## Dependence of the minimum direct gap of Sn3Se5S (single layer) on biaxial strain in its plane

This section finds the biaxial strain in its plane giving Sn3Se5S (single layer) a minimum direct gap of 1.225 eV, within 0.004 eV, using revPBE calculations in PySCF. Structure relaxation was carried out with PBEsol prior to the calculations reported here. No runs are provided outside the set 0, +1, +2 and +3 %.

Run 1: 0 %, result 1.310 eV.
The search started at an end of the setting range. That run gave a value above the target, so the remaining candidates all lie on one side of it. +1 % is next and gives 1.301 eV.
Continuing in the same direction, the run at +3 % gives 1.224 eV.
The result matches 1.225 eV within the tolerance. The search ends after three runs.
Interpolation between runs places exactly 1.225 eV at about +2.97 %.